Calculations with r2SCAN, run in VASP, are used to find the pressure that gives Ba3ZrTi2O9 (Pmm2) a mean nearest-neighbour distance of 2.111 Å within 0.001 Å. Calculations are possible at 0, 4, 8 and 16 GPa and at no other settings.

A first run is made at 0 GPa. It gives 2.125 Å.

The value obtained is too high. Physically, pressure usually brings the atoms closer together. The search accordingly proceeds to 8 GPa, with a result of 2.111 Å. This value meets the tolerance, and no further runs are needed.